We ask at which pressure the minimum direct gap of ScAlO3 (R-3c) reaches 4.06 eV within 0.01 eV, and answer this with PBEsol calculations in the unnamed plane-wave code. We compute this quantity only at 0, 5, 10, 15 and 20 GPa.

We start at 0 GPa and obtain 4.00 eV. The search starts at one end of the range, where the value turns out too low. The remaining settings all lie on one side, and the run with 5 GPa returns 4.03 eV. A straight line through the last two runs reaches the target at about 10.0 GPa. The nearest available setting, 10 GPa, gives 4.06 eV. With this value inside the tolerance around the target of 4.06 eV, the search concludes.